Among 12 single layers, a crystal with an ionisation energy of 5.62 eV, within 0.04 eV, was sought. Candidates were calculated one after another with PBE+D3(BJ) in GPAW. The crystal structures had been relaxed beforehand with PBEsol. Values of the band gap, taken from earlier calculations, were available for all candidates and are listed below.

| candidate | band gap (eV) |
|---|---|
| Bi4Te5Se | 0.607 |
| BiAsS3 | 1.363 |
| As2Se3 | 1.554 |
| InSe | 1.699 |
| Ga2TeSe | 1.688 |
| MgCdCl4 | 4.595 |
| As2Te3 | 0.913 |
| SiGeP2 | 1.708 |
| GaBiS3 | 1.776 |
| BiSbSe3 | 0.642 |
| Na2SnH6Se6 | 2.031 |
| Na2SnH6S6 | 2.817 |

Since earlier results for single layers had mostly paired a larger band gap with a higher ionisation energy, this relation was used to pick the next candidate. First, Na2SnH6Se6 was calculated, giving 5.30 eV. A result that low called for a larger band gap. The next candidate, Na2SnH6S6, with a band gap of 2.817 eV, gave 5.61 eV. This was the crystal that had been looked for, and the search ended.